The task is to find the biaxial strain in the (001) plane at which the strain normal to the plane of Pt2SiGe (Pmc2_1) reaches -1.86 %, within 0.20 %, using MACE-MPA-0 calculations in MACE 0.3.16. Only the settings -2, -1, +1 and +2 % were available for the runs.

With the setting at -2 %, the first result is 2.53 %. So far the result is too high, and because a crystal that is stretched in a plane usually gets thinner across it, the search moves to -1 %. There the calculation gives 1.18 %. The last two runs, joined by a straight line, point to about +1.3 %. The run is made at +1 %, the nearest available setting, with a result of -1.01 %. According to a straight line through the two latest runs, the target should be met near +1.8 %. The nearest setting, +2 %, gives -1.89 %. With this value inside the tolerance, the search stops after four runs.